## Dependence of the volume per atom of GePbP2 (P3m1) on the biaxial strain in the (0001) plane

To find the biaxial strain in the (0001) plane for which the volume per atom of GePbP2 (P3m1) is 26.468 Å³ (within 0.100 Å³), I ran a series of r2SCAN+D3(BJ) calculations in GPAW. Only -3.6, -2.4, -1.2 and 0 % can be used as settings.

I started at 0 %, which gives 27.254 Å³. At this point the result was too high. It is known that stretching a crystal usually gives it more volume, so the next run used -2.4 % and gave 26.148 Å³. A straight line through the last two runs reaches the target at about -1.7 %. The nearest available setting is -1.2 %, which gives 26.702 Å³. The neighbouring settings -2.4 % and -1.2 % give results on either side of the target of 26.468 Å³, and no setting between them is available. Neither result lies within the tolerance. The closest is -1.2 %, with 26.702 Å³, and a straight line through both results meets the target near -1.7 %.